The band gap of ZrHfS4 (P-3m1) is calculated at several values of biaxial strain in the (0001) plane with HSEsol in VASP, until it reaches 1.52 eV to within 0.01 eV. The geometries come from an earlier relaxation with PBE+D3(BJ). Calculations are available only at -1.6, -0.8, 0, +0.8 and +1.6 %.

Starting at 0 %, the result is 1.42 eV.
The value is below the target. One run alone does not indicate the direction, so a second is made at -0.8 %, giving 1.36 eV.
A straight line through the last two runs reaches the target at about +1.33 %. The nearest available setting is +1.6 %, which gives 1.51 eV.
This meets the target within the tolerance, so the search is complete after three runs.

For reference, the runs are summarised here in the sequence in which they were made.

| strain (%) | band gap (eV) |
|---|---|
| 0 | 1.42 |
| -0.8 | 1.36 |
| 1.6 | 1.51 |